## TaW3Se8 (Pmm2): finding the right share of W replaced by Mo for a target lattice parameter b

Here's the question. At what share of W replaced by Mo does the lattice parameter b of TaW3Se8 (Pmm2) reach 12.8961 Å, within 0.0040 Å? We answer it with r2SCAN+D3(BJ) calculations in VASP 6.6.1. We can't pick any setting we like. We can run at 0, 33.3, 66.7 and 100 %, and only there.

At 66.7 %, the result is 12.9046 Å. That's our starting point. The value is too high. To see which way it moves, we need a second run. At 100 % it's 12.8857 Å. So the search ends without a match. The target is 12.8961 Å. It sits between 66.7 % and 100 %. There is no setting between those two. The best we have is 66.7 %, which gives 12.9046 Å. A linear estimate puts the target at about 82 %.